# Finding the pressure that gives Ag3SbS3 (R3c) the wanted lattice parameter a

This page tracks a search: what pressure brings the lattice parameter a of Ag3SbS3 (R3c) to 10.7960 Å, to within 0.0070 Å? The calculations use PBE in the unnamed plane-wave code. We can run the calculations only at 0, 0.5, 1, 1.5 and 2 GPa.

We begin with 0 GPa, which gives 10.9327 Å. The current value is too high. Physics tells us that pressure usually shortens the lattice parameters. On that basis we pick 0.5 GPa next and get 10.8884 Å. Fitting a straight line to the last two runs puts the target near 1.54 GPa. We take 1.5 GPa, the closest setting, which yields 10.8107 Å. The direction is right but the step falls short. A run at 2 GPa gives 10.7773 Å. Our runs at 1.5 GPa and 2 GPa enclose 10.7960 Å, but both miss it by more than the tolerance, and no setting lies between them. We therefore report 1.5 GPa as the closest, with 10.8107 Å. A linear estimate places 10.7960 Å at about 1.72 GPa.